For CdS (zinc blende), the share of Cd replaced by Zn is sought at which the lattice parameter a equals 5.350 Å within a tolerance of 0.020 Å. The calculations are done with PBEsol in VASP 6.6.1. The settings for which runs can be made are limited to 0, 25, 50, 75 and 100 %. Values between or beyond these cannot be calculated.

The first run, at 75 %, gives 5.477 Å. The result lies above the target, and one run alone does not indicate the direction of change. A second run at 50 % gives 5.593 Å. Since the last step went the wrong way, 100 %, on the opposite side, is tried next. The result is 5.358 Å. This result is acceptable within the tolerance, which ends the search.